Which of 12 crystals that contain nitrogen has a minimum direct gap of 1.80 eV, within 0.20 eV? The minimum direct gap is calculated for one candidate at a time with PBE0@PBE in GPAW. All structures used here had previously been relaxed with PBE. The candidates and their known mean atomic mass are as follows:

| candidate | structure | mean atomic mass (u) |
|---|---|---|
| Ga2InN3 | Cm | 49 |
| BN | zinc blende | 12 |
| NbN | I4_1md | 53 |
| MgSiN2 | R-3m | 20 |
| KAuC2N2 | R-3 | 48 |
| Ga2InN3 | R3 | 49 |
| SiGe3N4O2 | P1 | 33 |
| Ge3Sn3N8 | R3 | 49 |
| Al2GaInN4 | P3m1 | 37 |
| Sn3N4 | I-43d | 59 |
| Ge2SiN4 | R3m | 33 |
| ZrSi4GeN8 | Pm | 28 |

In earlier results for crystals that contain nitrogen, mean atomic mass and minimum direct gap have mostly moved in opposite directions, a higher mean atomic mass going with a smaller minimum direct gap. This helps decide which candidate to try.

For the first candidate, Ga2InN3 (Cm), the result is 2.20 eV.

Too high, so NbN is tried next, with a higher mean atomic mass of 53 u. Its result is 1.78 eV.

With this result the target is met, and the search among the crystals is complete.